The question here is which of 13 crystals that contain silver has a bulk modulus of 96 GPa, within 5 GPa. The bulk modulus is calculated one candidate at a time with PET-OMat-S in UPET 0.3.1. From previous calculations, the formation energy is known for all of the candidates. These values are collected in the table.

```
candidate   structure  formation energy (eV/atom)
NiCu4Ag2         I4mm                        0.06
Li4In2CoAg        R3m                       -0.16
Al4Ni2AgIr     P4/mmm                       -0.52
Ca3Ag3AsP2         P3                       -0.77
Ag2GePbS4        C2/m                       -0.16
NiAgRu2        I4/mmm                        0.51
Al2NiAg          C2/m                       -0.20
CoCuAg4Sn2         Pm                        0.11
Co2Ni2Ag         R-3m                        0.22
Mg2GaAgSe4      I-42m                       -0.85
Al2Co2Ag         R-3m                       -0.03
LiAgPtH2         C2/c                       -0.21
BaTiAg2S4        I222                       -1.08
```

For crystals that contain silver, previous calculations suggest that a higher formation energy usually goes together with a higher bulk modulus. The search made use of this trend.

The first calculation is for BaTiAg2S4 and gives 36 GPa. The result lies below the target, so Al4Ni2AgIr is tried next, as its formation energy is higher (-0.52 eV/atom). It gives 153 GPa. A linear estimate points to a formation energy of about -0.79 eV/atom. Among the remaining crystals, Ca3Ag3AsP2 is closest (-0.77 eV/atom). For it, 64 GPa is found. Since no untried candidate has a formation energy between -0.77 eV/atom and -0.52 eV/atom, which is where the results and the search rule place the wanted crystal, the search ends without a result. Ca3Ag3AsP2 came closest, with 64 GPa.